Exercise: the lattice parameter a of LaTeO (Cmce) as a function of the share of La replaced by Y

Suppose we need LaTeO (Cmce) with a lattice parameter a of 13.1939 Å, within 0.0400 Å. Which share of La replaced by Y achieves this? Calculations with PBEsol in VASP will tell. Calculations are available only at the following settings: 0, 25, 50, 75 and 100 %.

We begin at 75 % and obtain 13.4020 Å. This is too high. With one point we cannot tell which way to go, so a second run is made at 50 %. It gives 13.6072 Å. Wrong direction, then. A run at 100 %, on the opposite side, gives 13.1849 Å. With this result inside the tolerance, the search ends after three runs.

Below, the runs just described are set out in the order they were performed.

| share replaced (%) | a (Å) |
|---|---|
| 75 | 13.4020 |
| 50 | 13.6072 |
| 100 | 13.1849 |